The question is which of 8 films with (11-20) faces that contain sulfur has an ionisation energy of 4.53 eV, within 0.04 eV. The ionisation energy is calculated for one candidate at a time with PBE in GPAW 26.7.0. The structures used here come from earlier relaxations with r2SCAN. Earlier calculations already give the band gap for every candidate. These values are collected in the following table.

<table>
<tr><th>candidate</th><th>crystal structure</th><th>film</th><th>band gap (eV)</th></tr>
<tr><td>MgCdSeS(11-20)</td><td>P3m1</td><td>8.3 Å</td><td>2.3</td></tr>
<tr><td>BaS(11-20)</td><td>NiAs type</td><td>4.4 Å</td><td>2.4</td></tr>
<tr><td>CdHgTeS(11-20)</td><td>P3m1</td><td>8.7 Å</td><td>1.2</td></tr>
<tr><td>CsCrS2(11-20)</td><td>R-3m</td><td>7.3 Å</td><td>0.2</td></tr>
<tr><td>Pb2SeS(11-20)</td><td>R-3m</td><td>4.3 Å</td><td>1.6</td></tr>
<tr><td>PbS(11-20)</td><td>P6_3mc</td><td>4.1 Å</td><td>1.8</td></tr>
<tr><td>GeSnSeS(11-20)</td><td>R3m</td><td>8.0 Å</td><td>0.9</td></tr>
<tr><td>NaYS2(11-20)</td><td>R-3m</td><td>5.9 Å</td><td>1.7</td></tr>
</table>

For films with (11-20) faces that contain sulfur, earlier results suggest that a larger band gap mostly goes with a higher ionisation energy, and the choice of candidates follows this. The calculation for BaS(11-20), the first candidate, gives 4.62 eV. That is too high, so the next candidate should have a smaller band gap: PbS(11-20), with 1.8 eV. It gives 4.84 eV. Against the tendency, PbS(11-20) moved the value away from the target. Band gap is clearly not all that counts. I continue. Since the value is too high, a smaller band gap is needed. Pb2SeS(11-20) has 1.6 eV and gives 4.57 eV. The search is complete after three runs, since this crystal is the one that was looked for.